Which of the aluminium vacancies reaches the target defect formation energy

Which of 9 aluminium vacancies reaches a defect formation energy of 8.6 eV within 0.3 eV? We answer this by calculating each candidate in turn with MACE-MPA-0 in MACE 0.3.16.

From earlier calculations, the outward shift of the neighbours of each candidate is known:

| candidate | crystal structure | defect | mean outward shift of neighbours (Å) |
|---|---|---|---|
| Al5Ag3 | Amm2 | Al vacancy (site 1 of 4), cell of 31 atoms | -0.045 |
| LiAlS2 | P3m1 | Al vacancy, cell of 35 atoms | 0.153 |
| Al3Ga4As7 | R3m | Al vacancy (site 1 of 3), cell of 41 atoms | -0.234 |
| GaAlN2 | Cm | Al vacancy (site 1 of 2), −3.6% biaxial strain in the (100) plane, cell of 31 atoms | 0.148 |
| LuAlO3 | Cm | Al vacancy (4-fold site), cell of 29 atoms | 0.194 |
| Al2PN | R-3m | Al vacancy, cell of 27 atoms | 0.035 |
| Al5InSb6 | Pm | Al vacancy (site 5 of 5), cell of 23 atoms | -0.234 |
| AlGaCu2O4 | C2/m | Al vacancy, +2.4% biaxial strain in the (10-10) plane, cell of 31 atoms | 0.167 |
| MgAl2 | P-3m1 | Al vacancy, cell of 26 atoms | -0.007 |

Among aluminium vacancies, a larger outward shift of the neighbours mostly goes with a higher defect formation energy, according to earlier results. The search uses this to pick the next candidate.

The first candidate is the Al vacancy in MgAl2, and its defect formation energy comes out as 0.7 eV. Too low. The next candidate, the Al vacancy in AlGaCu2O4, has a larger outward shift of the neighbours (0.167 Å) and yields 8.8 eV. That matches the target of 8.6 eV, and the search stops after two runs.